### Density of states near the Fermi level of crystals that contain antimony: search for a target value

Calculations with SCAN in VASP determine the density of states near the Fermi level of 12 crystals that contain antimony, one at a time, until one comes to 0.529 states/eV per atom, within 0.010 states/eV per atom.

The following values of mean nearest-neighbour distance come from earlier calculations on the candidates.

\begin{tabular}{lr}
\hline
candidate & mean nearest-neighbour distance (Å) \\
\hline
Si3Sb4 (P-43m) & 2.626 \\
Zr2GaSb3 (P-4m2) & 2.903 \\
SnSb (CsCl type) & 3.268 \\
NiAuSnSb (P3m1) & 2.627 \\
Li2CuSb (Heusler) & 2.712 \\
Ta3Sb (Pm-3n) & 2.698 \\
GaInSbN (P3m1) & 2.188 \\
GaInSbN (R3m) & 2.186 \\
SbS (NiAs type) & 2.888 \\
Sb2AsN (P-4m2) & 2.413 \\
InSb (P4/mmm) & 3.028 \\
Al3Sb2N (P3m1) & 2.288 \\
\hline
\end{tabular}

Among crystals that contain antimony, a larger mean nearest-neighbour distance has mostly gone with a higher density of states near the Fermi level in earlier results. The search uses this to pick the next candidate. A first calculation for SbS yields 0.442 states/eV per atom. This is too low, so a crystal with a larger mean nearest-neighbour distance is next: InSb, at 3.028 Å. It gives 0.523 states/eV per atom. The crystal matches the target of 0.529 states/eV per atom. The search ends after two runs.